**BaF2 (fluorite): matching a target volume per atom by varying the biaxial strain in the (001) plane**

The task was to set the biaxial strain in the (001) plane so that BaF2 (fluorite) had a volume per atom of 19.47 Å³, within 0.03 Å³. Calculations with PET-OMAD-S in UPET answered it. The available settings were -3, -2, -1 and 0 %. No others could be used.

We started at -1 %. The result was 19.27 Å³.

Stretching a crystal usually gives it more volume. The value so far was too low, so this fixed the side to search. We ran 0 % and obtained 19.45 Å³. This lay within the tolerance of the target, so we stopped.